### Biaxial strain in the (001) plane as a means of setting the volume per atom of Si3Ge2SnC2 (Cm)

At which biaxial strain in the (001) plane does the volume per atom of Si3Ge2SnC2 (Cm) attain 16.95 Å³, within a tolerance of 0.02 Å³? This question is addressed by PET-OMat-S calculations in UPET 0.3.1. The set of settings at which runs were possible comprises -1, -0.5, 0, +0.5 and +1 % and no others.

The search starts at 0 % and returns 16.73 Å³. The current value is too low. As stretching a crystal usually gives it more volume, the appropriate next setting is +0.5 %, for which the calculation returned 16.84 Å³. The straight line through the preceding two runs meets the target at roughly +1.00 %. At the nearest available setting, +1 %, the result is 16.95 Å³. The result agrees with the target of 16.95 Å³ within the tolerance, which concludes the search.